The 8 crystals of space group P3m1 that contain arsenic are searched for a maximum zone-centre phonon frequency without LO shift of 354 cm⁻¹, within 10 cm⁻¹, by calculating one candidate at a time with PBE in GPAW 26.7.0. For each candidate, the mean nearest-neighbour distance from earlier calculations is as follows.

| candidate | mean nearest-neighbour distance (Å) |
|---|---|
| In3SbAs2 | 2.70 |
| AlGa2As3 | 2.49 |
| Li3LaAsP | 2.67 |
| HgSnAsN | 2.29 |
| AlGa2Sb2As | 2.59 |
| ZnSnAs2 | 2.54 |
| AlInBAs3 | 2.33 |
| Mg2HgAsP | 2.70 |

Among crystals of space group P3m1 that contain arsenic, those with a larger mean nearest-neighbour distance have mostly had a lower maximum zone-centre phonon frequency without LO shift in earlier results, and the choice of candidates follows this.

In3SbAs2 comes first and gives 201 cm⁻¹. Too low, hence a smaller mean nearest-neighbour distance. ZnSnAs2, at 2.54 Å, gives 227 cm⁻¹. This is too low, so a crystal with a smaller mean nearest-neighbour distance comes next: AlInBAs3, with 2.33 Å. It gives 591 cm⁻¹. The last two results, joined by a straight line, reach the target at a mean nearest-neighbour distance of about 2.47 Å. Of the remaining crystals, AlGa2As3 with 2.49 Å is closest. It gives 354 cm⁻¹. The result is within the tolerance, and this crystal is the one sought.